Finding the biaxial strain in the (10-10) plane at which YB2 (P6/mmm) reaches a target minimum optical phonon frequency

The task is to bring the minimum optical phonon frequency of YB2 (P6/mmm) to 350.1 cm⁻¹, within 2.0 cm⁻¹, by changing the biaxial strain in the (10-10) plane. Each run is a PBEsol calculation in GPAW. The available settings are -1.5, -0.75, 0, +0.75 and +1.5 %. Runs at any other setting are not possible.

The first run, at −0.75 %, gives 365.4 cm⁻¹.

This is too high. One run does not show which way to go, so we try +0.75 %. It gives 349.5 cm⁻¹. The value matches 350.1 cm⁻¹ within the tolerance, and no further run is needed.